The aim is to find, among 11 crystals that contain silicon, a crystal whose effective electron mass is 0.451 mₑ, to within 0.020 mₑ. Candidates are calculated one after the other using PBEsol in VASP. Earlier calculations already give the band gap for every candidate, as listed here.

```
candidate      structure  band gap (eV)
Si3SnO8             P2/m          2.982
ZnAu2SiS4            I-4          0.605
MgCdCu4Si2Se8         Pm          0.592
TiSiSn2O8          I-4m2          2.143
Si3Sn3N8              C2          1.232
Zr2HfSiO8             Pm          2.746
Na2CaSiO4          I-42m          3.792
ZrSi4GeN8          F-43m          2.866
HfSiGeSnO8            C2          3.359
SiS2                  C2          2.207
MgZnSi2GeO8           Cm          2.372
```

The choice here is guided by earlier results for crystals that contain silicon, where a larger band gap has mostly come with a larger effective electron mass. Starting with SiS2, the calculation gives 0.588 mₑ. Too high. Moving to a smaller band gap, the next choice is Si3Sn3N8 (1.232 eV), which yields 0.251 mₑ. A straight line through the last two results puts the target at a band gap of about 1.811 eV. Of the candidates left, TiSiSn2O8 comes nearest, at 2.143 eV, and gives 0.432 mₑ. TiSiSn2O8 comes in at 0.432 mₑ, which meets the target.